## Locating the pressure at which YC2 (I4/mmm) attains a given c-axis Drude plasma energy

This section reports on a search for the pressure at which YC2 (I4/mmm) attains a c-axis Drude plasma energy of 8.23 eV, with a tolerance of 0.02 eV. All runs use r2SCAN in VASP. The runs are restricted to 0, 3, 6 and 12 GPa, and no other settings are available.

The initial run was made at 0 GPa and produced 7.93 eV. The starting setting was the most extreme one available. Its value fell short of the target. Settings on the far side do not exist, so the search moved the other way. With 3 GPa, the value is 8.14 eV. The direction of the last step was correct, but its size was not sufficient. Proceeding further to 6 GPa gave 8.23 eV. This value agrees with the target of 8.23 eV within the tolerance, and the search ends here.